To find a crystal among 9 crystals that contain aluminium with a minimum direct gap of 2.8 eV (within 0.1 eV), I calculated candidates one at a time using r2SCAN in VASP. All calculations start from structures already relaxed with PBEsol.

Below is the mean atomic mass of each candidate, which is known in advance.

| candidate | mean atomic mass (u) |
|---|---|
| Al2O3 (R-3) | 20.4 |
| AlIn2Sb2P (I-4m2) | 88.5 |
| Al3GaSb4 (P-43m) | 79.7 |
| ScAlN2 (C2/m) | 25.0 |
| Al2InP3 (Cm) | 43.6 |
| AlInO3 (Cm) | 38.0 |
| AlGaO3 (Cm) | 28.9 |
| AlIn3P4 (P3m1) | 61.9 |
| AlGaInSb3 (Imm2) | 96.1 |

To pick the next candidate, it helps that earlier results for crystals that contain aluminium show the minimum direct gap mostly falling as the mean atomic mass rises: a higher mean atomic mass tends to mean a smaller minimum direct gap. Starting with AlGaO3, the result is 4.0 eV. To bring the value down, Al2InP3 is next, as its mean atomic mass is higher (43.6 u). The result is 2.2 eV. From a linear estimate, the target should be near a mean atomic mass of 38.7 u. Among the remaining crystals, AlInO3 (38.0 u) is closest and gives 2.8 eV. AlInO3 meets the target with 2.8 eV, after three runs.